## Adjusting biaxial strain in the (0001) plane to reach a chosen density in WSe2 (P6_3/mmc)

The question was at which biaxial strain in the (0001) plane the density of WSe2 (P6_3/mmc) came to 8.74 g/cm³, within 0.03 g/cm³. This was answered by rev-vdW-DF2 calculations in CP2K. Runs were possible only at -2, -1, 0, +1 and +2 %.

A first calculation at 0 % gave 9.02 g/cm³.

Since the value was too high and stretching a crystal usually lowers its density, the setting was moved to +2 %. That run gave 8.75 g/cm³. The result lay within the tolerance, so the search stopped there.